Calculations with vdW-DF in SIESTA, carried out for one candidate at a time, are used to find which of 10 crystals of three elements has an effective hole mass of 0.8 mₑ within 0.1 mₑ.

The table below lists the band gap of each candidate, taken from earlier calculations.

```
candidate         structure  band gap (eV)
ScBN2                  Pmma            0.6
TiSiO4                 Cmmm            1.1
NaReO4             I4_1/amd            3.8
GaInP2                 P3m1            0.3
LaAuSe2                Pnnm            1.8
YTaO4                 P-4m2            2.3
ZrCO4              I4_1/amd            3.9
CaTiO3     cubic perovskite            1.8
Ca2ZrO4              I4/mmm            3.1
Ge2N2O               Cmc2_1            2.2
```

Among crystals of three elements, a larger band gap has in earlier results mostly gone together with a larger effective hole mass, and the selection follows this relation. The search begins with NaReO4, whose effective hole mass comes out as 3.0 mₑ. A result above the target calls for a crystal with a smaller band gap. The next candidate, ScBN2 (0.6 eV), gives 0.7 mₑ. This crystal is therefore the one sought, and the search ends.